From 12 crystals that contain tellurium, a crystal is to be identified whose Fermi velocity is 4.92 ×10⁵ m/s, within 0.10 ×10⁵ m/s. The Fermi velocity is obtained one candidate at a time from LDA calculations in GPAW. The geometries used here come from a relaxation carried out beforehand with rev-vdW-DF2.

The mean atomic mass is known for every candidate and is given in the following table.

| candidate | structure | mean atomic mass (u) |
|---|---|---|
| GaTe | rock salt | 98.7 |
| FeTe | P4/nmm | 91.7 |
| TiTeSe | P3m1 | 84.8 |
| CdTe2C | R3m | 94.9 |
| NiPtTeS | R3m | 103.4 |
| GaAgTe2 | R3m | 108.2 |
| CrTe2 | P-3m1 | 102.4 |
| Fe2TeSe | P4mm | 79.6 |
| ZnSnTe2 | P4mm | 109.8 |
| PtTe2 | CdI2 type | 150.1 |
| HgTe2C | R3m | 117.0 |
| MnFeTeSe | Pmm2 | 79.3 |

Earlier results for crystals that contain tellurium show that those with a higher mean atomic mass mostly have a higher Fermi velocity. This guides the choice of candidates.

1. The first candidate is Fe2TeSe, whose Fermi velocity comes out as 2.40 ×10⁵ m/s.
2. Since the value is too low, a candidate with a higher mean atomic mass is chosen, namely CrTe2 (102.4 u). The calculation gives 4.88 ×10⁵ m/s.

The search is thus complete: this crystal meets the requirement within the tolerance.